Looking for the right density among crystals of space group P6_3/mmc

There are 16 crystals of space group P6_3/mmc to choose from, and the target is a density of 4.0 g/cm³, within 0.2 g/cm³. Each candidate gets its own PBEsol calculation in VASP.

The table below lists the mean atomic mass of each candidate, known beforehand.

```
candidate   mean atomic mass (u)
Gd2In                     143.11
K3Sb                       59.76
CuSn3                     104.92
K3Mo2IO7                   42.16
HgS                       116.33
Ba3Nb2SnO9                 57.37
KPbAs                     107.07
SrO                        51.81
ScTe                       86.28
ScCrC2                     30.24
Ga3Au                     101.53
K3Mo2BrO7                  38.55
V4SiC3                     33.49
LiH                         3.97
LaRuSi                     89.36
PbS                       119.63
```

Among crystals of space group P6_3/mmc, a higher mean atomic mass has mostly gone together with a higher density in earlier results, and that pattern guides the search.

To begin, LaRuSi is calculated. Its density is 7.1 g/cm³. Since the value is above the target, K3Mo2BrO7 follows, its mean atomic mass of 38.55 u being lower. It returns 3.4 g/cm³. A linear estimate aims at a mean atomic mass of about 46.79 u, and K3Mo2IO7, at 42.16 u, is the nearest candidate remaining. It gives 3.6 g/cm³. To bring the value up, a crystal with a higher mean atomic mass is chosen: SrO, at 51.81 u. It gives 4.3 g/cm³. In the end, no crystal turned up. Between 42.16 u and 51.81 u is where the mean atomic mass of the sought crystal ought to fall, according to both the rule behind the search and the values obtained so far, but every candidate not yet tried lies outside that band. The best near miss was SrO, at 4.3 g/cm³.